# Co2Cu2PtIr (P3m1): determination of the strain along [0001] under uniaxial stress required for a specified density

The task is to find the strain along [0001] under uniaxial stress at which the density of Co2Cu2PtIr (P3m1) reaches 14.073 g/cm³, to within 0.006 g/cm³. Calculations with PBEsol in VASP 6.6.1 are used to answer it. Calculations can only be run at the following settings: 0, +0.5, +1 and +1.5 %.

At +1 % the result is 13.983 g/cm³. With the current result too low, the search moves to +0.5 %, because stretching a crystal usually lowers its density. The new value is 14.026 g/cm³.

On a linear estimate the target lies at roughly -0.05 %, so the next run was at 0 %. It gives 14.069 g/cm³. This is within tolerance of the target, so the search ends after three runs.